Objective: a lattice thermal conductivity at 300 K of 8.8 W/(m K) ± 0.2 W/(m K) for LiScS2 (R-3m), reached by adjusting the pressure. Method: PET-OMat-S, run in UPET. No settings other than 0, 2, 4 and 8 GPa can be run.

The initial calculation is made at 2 GPa and returns 5.4 W/(m K).
Since the value is too low and one run does not show the trend, the next run is at 8 GPa. Result: 8.8 W/(m K).
The search ends here, since the result is close enough to the target. Total: two runs.